A crystal with a chosen elastic constant C11 among elemental crystals

We search 13 elemental crystals for one with an elastic constant C11 of 147 GPa within 20 GPa, calculating the elastic constant C11 with vdW-DF-cx in SIESTA 5.4.2 for one candidate at a time. Earlier calculations report the mean nearest-neighbour distance of all candidates, and the table below summarises these values.

```
candidate  structure  mean nearest-neighbour distance (Å)
Sn          P6_3/mmc                               2.8527
Co               fcc                               2.4596
In               bcc                               3.2658
Ti               bcc                               2.7942
Au               bcc                               2.8334
Ti               fcc                               2.8778
Ir               fcc                               2.7177
W                bcc                               2.7429
Cu               fcc                               2.5323
Al               fcc                               2.8520
Si          P6_3/mmc                               2.3698
Pd               fcc                               2.7437
Au               fcc                               2.8989
```

For elemental crystals, earlier results link a larger mean nearest-neighbour distance to a lower elastic constant C11 in most cases, which directs the search. The search begins with Si, which yields 175 GPa. Being above the target, this points to a crystal with a larger mean nearest-neighbour distance, and Co, at 2.4596 Å, yields 313 GPa. Here Co breaks the expected trend, ending further from the target, and mean nearest-neighbour distance therefore cannot decide alone. The search continues. To bring the value down, we select Ir, whose mean nearest-neighbour distance of 2.7177 Å is larger, and obtain 593 GPa. For Ir, the value departs from the target instead of approaching it, so mean nearest-neighbour distance only partly guides the choice. We proceed with further candidates. Since the result is too high, the next candidate has a larger mean nearest-neighbour distance. For In (3.2658 Å), we obtain 38 GPa. To bring the value up, we select Ti (fcc), whose mean nearest-neighbour distance of 2.8778 Å is smaller, and obtain 142 GPa. With this result, the search finds the crystal that matches the target of 147 GPa.